A target density among crystals that contain germanium

Calculations with PBE in the unnamed code search 10 crystals that contain germanium for a density of 7.22 g/cm³, within 0.30 g/cm³. One candidate is calculated at a time. For all candidates, the mean atomic mass is known in advance. The values are as follows.

| candidate | mean atomic mass (u) |
|---|---|
| MoGe (Fd-3m) | 84.3 |
| FeGe (rock salt) | 64.2 |
| Ge2Sb2Se (P2_1/m) | 93.6 |
| Ga2GeO2 (P4mm) | 48.8 |
| GeP5 (P-6m2) | 37.9 |
| K3Ge (Cu3Au type) | 47.5 |
| K3Ge (P4/mmm) | 47.5 |
| Ge4F (P6/mmm) | 61.9 |
| ZnGeO2 (P4/mmm) | 42.5 |
| Os2Ge (P6/mmm) | 151.0 |

Among crystals that contain germanium, a higher mean atomic mass mostly goes with a higher density, according to earlier results. The search made use of this.

The search starts with GeP5. The result is 3.04 g/cm³. The result is too low. The next crystal, FeGe, has a higher mean atomic mass of 64.2 u. It yields 7.05 g/cm³. This is the crystal that was looked for. No further crystals were checked.